Picking a crystal by its density of states near the Fermi level from among films with (001) faces that contain nickel

Using PBE in CP2K 2026.2, I searched 13 films with (001) faces that contain nickel for a density of states near the Fermi level of 0.568 states/eV per atom, within 0.020 states/eV per atom, one calculation at a time. The table below lists the mean nearest-neighbour distance for every candidate, taken from earlier calculations.

| candidate | crystal structure | film | mean nearest-neighbour distance (Å) |
|---|---|---|---|
| VNiAg(001) | – | 8 Å, Ag at the surface | 2.4949 |
| Ni3B2P(001) | – | 9 Å, P at the surface | 2.0111 |
| LaNiSi2(001) | Cmcm | 6.2 Å | 2.5448 |
| NiPdSi2(001) | P2_1/m | 11.7 Å | 2.3372 |
| Co2NiSi6(001) | Immm | 11.2 Å | 2.3128 |
| TiNi4Si2Ge(001) | – | 12 Å, Ti at the surface | 2.3150 |
| Al2Ni(001) | Immm | 4.0 Å | 2.6134 |
| NiS2(001) | Pa-3 | 5.5 Å | 2.1821 |
| Ni2Mo(001) | Immm | 7.6 Å | 2.5328 |
| AlNi(001) | P2_13 | 4.6 Å | 2.3792 |
| Ni4Si3Ge(001) | – | 11 Å, Ge at the surface | 2.2947 |
| Ni4Si2GeSn(001) | – | 12 Å, Sn at the surface | 2.3368 |
| TiAl3Ni(001) | – | 10 Å, Ni at the surface | 2.5200 |

Earlier results offer a useful hint for films with (001) faces that contain nickel. Those with a larger mean nearest-neighbour distance mostly also have a higher density of states near the Fermi level, so I chose with that in mind.

I started with Al2Ni(001), which gives 0.773 states/eV per atom. That is too high, so next comes a crystal with a smaller mean nearest-neighbour distance: VNiAg(001), with 2.4949 Å. It gives 0.883 states/eV per atom. The result for VNiAg(001) moved away from the target, against the rule of thumb, so the mean nearest-neighbour distance is not all that counts. I carried on with the search. Since the value is too high, I chose Ni4Si3Ge(001), with a mean nearest-neighbour distance of 2.2947 Å, which is smaller. The result is 0.401 states/eV per atom. Drawing a straight line through the last two results, I expect the target near a mean nearest-neighbour distance of 2.3641 Å. The closest candidate left is AlNi(001), at 2.3792 Å, which gives 0.579 states/eV per atom. That meets the target of 0.568 states/eV per atom, so this crystal is the one.